# Finding the pressure at which Zr3Hf2O10 (R-3m) reaches a target volume per atom

For Zr3Hf2O10 (R-3m), we searched for the pressure yielding a volume per atom of 10.86 Å³ within 0.02 Å³, with each run calculated at the PBE level in SIESTA 5.4.2. Runs can be carried out only at 0, 2, 4, 6 and 8 GPa, with no intermediate settings.

The search starts at 0 GPa with a result of 11.15 Å³. It is known that pressure lowers the volume per atom. As the value reached so far is too high, the search moves to the side this points to, where 2 GPa gives 11.06 Å³. According to a linear estimate from the last two runs, the target is reached at about 6.4 GPa. At 6 GPa, the closest available setting, we find 10.89 Å³. The value approaches the target but does not yet reach it. Going further, to 8 GPa, gives 10.81 Å³. Neither 6 GPa nor 8 GPa, which are adjacent among the available settings, brings the result within the tolerance, even though the target of 10.86 Å³ lies between their results. The closest is 6 GPa, with 10.89 Å³. On a straight line between the two results, the target would be reached at about 6.8 GPa.